**Thickness of a film with (11-20) faces and the ionisation energy of Ga2In2AsN3 (R3m)**

At which thickness of a film with (11-20) faces does the ionisation energy of Ga2In2AsN3 (R3m) reach 5.49 eV, within 0.04 eV? Calculations with PBEsol in the unnamed code answer this. The available settings are 3.5, 5.3, 7.1 and 8.9 Å. No others can be used.

First, a run at 7.1 Å. It gives 4.99 eV.

This is too low. One run does not show which way to go. So a second run is made at 3.5 Å. It gives 5.52 eV. The result lies within the tolerance. No further runs are needed.